Our task is to find, among 9 crystals that contain magnesium, a crystal with a density of states near the Fermi level of 0.49 states/eV per atom, within 0.01 states/eV per atom. Each candidate is calculated in turn with r2SCAN+SOC, using VASP 6.6.1. The geometries entering these calculations come from a prior relaxation with r2SCAN.

To steer the search we use the mean atomic mass, which is already known for every candidate, as shown in the table below.

| candidate | structure | mean atomic mass (u) |
|---|---|---|
| MgPt2W | P4/mmm | 150 |
| MgNbPt2 | P4/mmm | 127 |
| MgVN2 | P3m1 | 26 |
| Mg2InPd | F-43m | 67 |
| LaMg | CsCl type | 82 |
| MgTaPt2 | P4/mmm | 149 |
| MgPd | CsCl type | 65 |
| MgTiPt2 | P4/mmm | 116 |
| MgVN2 | P6_3/mmc | 26 |

Our choice is guided by earlier results for crystals that contain magnesium, in which a higher mean atomic mass mostly went along with a higher density of states near the Fermi level.

The search opens with MgTiPt2, whose calculated density of states near the Fermi level is 0.39 states/eV per atom.

Since the value is too low, the search turns to a higher mean atomic mass, choosing MgNbPt2 (127 u). It gives 0.38 states/eV per atom.

The rule of thumb fails for MgNbPt2, whose result lies further from the target, and this reminds us that the mean atomic mass is not the only influence. We carry on with the search. To raise the result, a candidate with a higher mean atomic mass is selected: MgTaPt2 (149 u), giving 0.38 states/eV per atom.

As the last result is too low, we pick MgPt2W, whose mean atomic mass of 150 u is higher, and find 0.49 states/eV per atom.

Since this is within the tolerance of the target, this crystal is the one we were looking for.